Calculations with RPBE in VASP are used to identify which of 10 crystals that contain oxygen has a density of 5.6 g/cm³, within 0.2 g/cm³. The candidates are treated one at a time.

The known mean atomic masses of the candidates are listed in the table below.

```
candidate         structure  mean atomic mass (u)
MgO                wurtzite                  20.2
PbO2                 rutile                  79.7
ZrO2               fluorite                  41.1
CuO                P4_2/mmc                  39.8
Al2O3                  R-3c                  20.4
BaO               rock salt                  76.7
PbTiO3     cubic perovskite                  60.6
Sr3SnO                Pm-3m                  79.5
AgO                    Cccm                  61.9
TiO2                   C2/m                  26.6
```

Earlier results for crystals that contain oxygen show that those with a higher mean atomic mass mostly have a higher density. This guides the choice of candidates.

1. The search begins with ZrO2, which gives 6.0 g/cm³.
2. Since the value is too high, a candidate with a lower mean atomic mass follows, namely CuO with 39.8 u. The calculation gives 5.7 g/cm³.

Having reached the target after two runs, the search ends with this crystal.